Finding the strain along [0001] under uniaxial stress that sets the mean nearest-neighbour distance of Si3Ge3N8 (R3)

For Si3Ge3N8 (R3), the strain along [0001] under uniaxial stress is changed until the mean nearest-neighbour distance is 1.7599 Å, within 0.0007 Å. All runs are done with PET-MAD-S 1.6 in UPET 0.3.1. Only the values -3, -1.5, 0, +1.5 and +3 % can be sampled in the calculations.

At −1.5 %, the first run gives 1.7564 Å. The last value was too low. It is known that stretching a crystal usually moves its atoms apart. This points to +1.5 % as the next setting. The run gave 1.7636 Å. The last two runs, joined by a straight line, point to about 0.0 %. At 0 %, the nearest available setting, the result is 1.7603 Å. This is within the tolerance of the target. The search ends here.